**Screening of crystals of three elements for a specified volume per atom**

To find which of 13 crystals of three elements reaches a volume per atom of 11.3 Å³ to within 0.7 Å³, candidates were calculated in turn using PBEsol as implemented in the unnamed plane-wave code. The mean atomic mass of each candidate is already known and is listed in the following table.

```
candidate          mean atomic mass (u)
CdPbSe2 (P3m1)                    119.4
TaAlO4 (C2/m)                      45.3
CsTlO (C2/m)                      117.8
AlInAs2 (Amm2)                     72.9
Cd2TeSe (P2)                      107.8
Lu2BiAs (P4/nmm)                  158.5
CdSn4Se5 (I4/m)                    98.2
La3Pd3As4 (I-43d)                 103.6
Y3MgO (Pm-3m)                      61.4
ScGa5N6 (R3)                       39.8
CoAg2Sn (Pm)                       98.3
Sn3PbO8 (Cmmm)                     57.6
LaYO3 (R3c)                        55.2
```

Earlier results for crystals of three elements show that those with a higher mean atomic mass mostly have a larger volume per atom, and this trend guided the choice. A calculation for Y3MgO, the first candidate, yields 21.8 Å³. The value being too high, the search turns to ScGa5N6, which has a lower mean atomic mass (39.8 u). Its calculated value is 11.8 Å³. This crystal is therefore the one that was sought, and the search ended there.